**Searching crystals that contain indium for a wanted band gap**

This search asks which of 10 crystals that contain indium reaches a band gap of 1.81 eV, within 0.07 eV. We use LDA in SIESTA and calculate one candidate at a time. Before these calculations, the structures had been relaxed with another method, PBEsol. The mean atomic mass is already known for every candidate and is listed in the table below.

\begin{tabular}{lrr}
\hline
candidate & structure & mean atomic mass (u) \\
\hline
ScInN2 & R-3m & 47 \\
Zr2InNi2 & P4/mbm & 83 \\
AlInAs2 & R3m & 73 \\
In2Ge2O7 & C2/m & 44 \\
InNiAu & P6\_3/mmc & 123 \\
In3Cu4Au & P-6m2 & 99 \\
In5Sb3P2 & R3m & 100 \\
Al2InSbAs2 & I-4m2 & 73 \\
Al2InAs3 & I-4m2 & 66 \\
AlIn2As3 & Cmc2\_1 & 80 \\
\hline
\end{tabular}

A useful guide here comes from earlier results for crystals that contain indium. In these, a higher mean atomic mass is mostly found together with a smaller band gap, and we chose candidates accordingly. We start with In3Cu4Au. Its band gap is 0.00 eV. The result is below the target. Following the rule of thumb, we turn to a lower mean atomic mass and try In2Ge2O7 (44 u), which gives 1.84 eV. This is the crystal we were looking for, so the search ends here after two runs.